# Crystals of space group Imm2: screening by minimum direct gap

Among 12 crystals of space group Imm2, one is sought whose minimum direct gap equals 0.83 eV to within 0.07 eV. Candidates are calculated in turn with PBE, using Quantum ESPRESSO.

The table below gives, for each candidate, the formation energy obtained in earlier calculations.

```
candidate   formation energy (eV/atom)
Y2Sc4AlN7                        -1.63
Mg3TeSeS                         -1.15
AlGa3InAs5                       -0.34
AlGa3InN5                        -0.50
Al5P4N                           -0.66
AlGa2N3                          -0.77
AlGa3InP5                        -0.42
Ga2InAs2P                        -0.32
Cu3I2Br                          -0.26
MgZn4Te4Se                       -0.58
In7AsP6                          -0.24
Zn4HgTeSe4                       -0.53
```

The selection is guided by a trend found earlier for crystals of space group Imm2: those with a higher formation energy tend to have a smaller minimum direct gap.

Starting with AlGa3InP5, one obtains a minimum direct gap of 1.40 eV.

Since the value is too high, Cu3I2Br is calculated next, its formation energy (-0.26 eV/atom) being higher. The result is 0.84 eV.

Since this result is within the tolerance, the crystal in question is the one looked for.